At which biaxial strain in the (001) plane does the minimum direct gap of MgSnO2 (Imma) come to 2.843 eV, within 0.020 eV? This was determined from HSE06 calculations in VASP. Structural relaxation had been carried out beforehand with rev-vdW-DF2. Only the settings 0, +1, +2 and +3 % are accessible in the present set of runs.

We started at 0 %, which gives 2.906 eV.

+1 % was tried next, because the first run, made at the end of the range of settings, gave a value that was too high and left candidates on one side only. It gave 2.802 eV.

Neither 0 % nor +1 %, which are neighbouring settings, gives a result within the tolerance, although the target of 2.843 eV lies between their values. The closest result is that of +1 %, namely 2.802 eV. A linear estimate between the two points gives about +0.6 %.